### Strain along [100] under uniaxial stress as a means to set the band gap of Na2LaYO4 (C2/m)

The target is a band gap of 5.605 eV ± 0.006 eV for Na2LaYO4 (C2/m). The required strain along [100] under uniaxial stress is found from HSE06@PBE runs in GPAW. All crystal structures had been relaxed with r2SCAN prior to these calculations. Calculations are available only at -3, -2, -1 and 0 %.

At 0 %, the result is 5.518 eV. The first run, at an extreme setting, gave a value too low, so only settings on one side remain. -1 % is next and gives 5.561 eV. A straight line through the last two runs reaches the target at about -2.0 %. The nearest available setting, -2 %, gives 5.602 eV. With this result within tolerance, the search for 5.605 eV ends.

All runs described above are listed below in the order performed.

| strain (%) | band gap (eV) |
|---|---|
| 0 | 5.518 |
| -1 | 5.561 |
| -2 | 5.602 |